This search covers 10 crystals that contain vanadium. The target longitudinal speed of sound is 5.167 km/s, within 0.100 km/s. Candidates are calculated one after the other with SevenNet-l3i5 in SevenNet. Known values of volume per atom from earlier calculations are given in the table for each candidate.

| candidate | volume per atom (Å³) |
|---|---|
| VZn3 (Cu3Au type) | 14.07 |
| HfTiV2O8 (Immm) | 10.98 |
| TaNbVC3 (I4mm) | 10.73 |
| HfVO4 (I4_1md) | 11.56 |
| Ta3Nb4VN8 (Cm) | 10.84 |
| VMo2N3 (R32) | 9.74 |
| TiV3O8 (C2/m) | 10.42 |
| V3Mn3Sn2 (Amm2) | 14.56 |
| Hf3V2N5 (Immm) | 10.74 |
| VAl3O6 (R-3) | 9.25 |

The choice uses a trend seen before in crystals that contain vanadium. Crystals of this kind with a larger volume per atom mostly have a lower longitudinal speed of sound. The first candidate, HfTiV2O8, gives 7.707 km/s. Too high. So the next candidate has a larger volume per atom. This is VZn3, at 14.07 Å³. Result: 5.106 km/s. It meets the target of 5.167 km/s within the tolerance. The search stops after two runs.